Target for this search: a formation energy of −3.094 eV/atom, within 0.100 eV/atom, among 11 crystals of space group I-42m. The candidates are calculated one by one with MACE-MPA-0+D3(BJ) in MACE.

The candidates and their volume per atom, as obtained in earlier calculations, are as follows.

```
candidate   volume per atom (Å³)
SrTiAl2O6                   10.0
ScTi2AgO6                   10.8
Cu2ZnSnS4                   19.6
YTi2AgO6                    11.3
Hf2TiSnO8                   10.9
AlCd2CuTe4                  31.0
Zn2SeS                      21.1
Si3GeS8                     20.8
SrZrAl2O6                   10.2
LuYAl2O6                     9.9
SrHfAl2O6                   10.2
```

Previous results for crystals of space group I-42m point to a common tendency, namely that a larger volume per atom mostly accompanies a higher formation energy. This informs the choice.

First, Cu2ZnSnS4 was calculated, giving −0.525 eV/atom. As the value is too high, the search moved to a smaller volume per atom, choosing LuYAl2O6 (9.9 Å³). The calculation gave −3.534 eV/atom. A linear estimate from the last two results placed the target at a volume per atom of about 11.3 Å³. The nearest candidate left was YTi2AgO6 (11.3 Å³), which gave −2.857 eV/atom. Drawing a straight line through the previous two results pointed to a volume per atom of about 10.8 Å³. Among those left, ScTi2AgO6 (10.8 Å³) was closest. Its result was −2.755 eV/atom. The rule of thumb did not hold for ScTi2AgO6, whose result lies further from the target. The volume per atom alone is not decisive, so the search proceeds. As the value is too high, the search moved to a smaller volume per atom, choosing SrTiAl2O6 (10.0 Å³). The calculation gave −3.043 eV/atom. This identifies the crystal in question, and no further candidates were examined.